Among 11 crystals of space group Pmn2_1, I searched for one whose minimum optical phonon frequency is 83.72 cm⁻¹ to within 4.00 cm⁻¹. Each candidate was calculated separately with PET-OMat-S in UPET 0.3.1.

For each candidate, the bulk modulus from earlier calculations is as follows.

| candidate | bulk modulus (GPa) |
|---|---|
| TiVNiGe | 146.02 |
| NiPtSiGe | 146.57 |
| ZrPtSi2 | 151.12 |
| CaPbH4 | 36.42 |
| TiAl2Pt | 132.59 |
| NiMoSi2 | 190.14 |
| VNiSiGe | 154.78 |
| CuAgAs2Se2 | 51.33 |
| AlNiPdBi | 103.13 |
| RuAsN | 207.02 |
| NiIrGe2 | 145.48 |

To choose among the candidates, I rely on earlier results for crystals of space group Pmn2_1, which show that those with a higher bulk modulus mostly have a higher minimum optical phonon frequency.

My first calculation was for NiPtSiGe. It gave 67.60 cm⁻¹. To bring the value up, I picked ZrPtSi2, with a higher bulk modulus (151.12 GPa), and got 84.86 cm⁻¹. This is the crystal the search was meant to find, and no further candidates need checking.